**Matching a wanted electronic permittivity within a set of crystals of two elements**

The task is to find, among 10 crystals of two elements, a crystal with an electronic permittivity of 6.724, within 0.100. We calculate the electronic permittivity for one candidate after another, with LDA in the unnamed code.

For reference, we list the minimum direct gap of each candidate. These values come from earlier calculations.

```
candidate           minimum direct gap (eV)
CeO2 (fluorite)                         2.1
Mg2C3 (Pnnm)                            2.6
GeS2 (I-42d)                            2.5
CeO2 (rutile)                           2.3
BN (wurtzite)                           8.3
CeO2 (I4_1/amd)                         1.8
MgSe (rock salt)                        2.6
AlSb (zinc blende)                      1.5
TiO2 (P4_2/nmc)                         2.4
CaF2 (fluorite)                         7.7
```

The choice is guided by what earlier results show for crystals of two elements. Within this group, a larger minimum direct gap mostly comes with a lower electronic permittivity. The calculation for CaF2 comes first and gives 2.370. This is too low, so we turn to a crystal with a smaller minimum direct gap: Mg2C3, whose minimum direct gap is 2.6 eV. It gives 5.604. Since the value is too low, the next candidate should have a smaller minimum direct gap. We take AlSb, with 1.5 eV, which gives 11.722. From a linear estimate based on the last two runs, the target should lie at a minimum direct gap near 2.4 eV. The closest candidate left is TiO2, with 2.4 eV. Its result is 8.085. We are above the target, and a crystal with a larger minimum direct gap comes next: GeS2, at 2.5 eV. Its result is 6.700. With this, the target of 6.724 is met, and the search among the crystals ends.